This search looks for the strain along [001] under uniaxial stress that gives MgGeO3 (Pnma) a transverse strain of -0.310 %. The tolerance is 0.070 %. Each run uses MACE-MPA-0 in MACE. Only -3, -1.5, +1.5 and +3 % can be used. Other settings are not available for runs.

The search starts at +3 %. The result is -0.663 %. So far the result is too low. Since a crystal that is stretched in one direction usually shrinks across it, the search moves to -1.5 %. That run gives 0.369 %. The last two runs define a straight line. It meets the target near +1.5 %. The run is made at +1.5 %, the nearest setting, and gives -0.342 %. This lies within the tolerance. The search took three runs.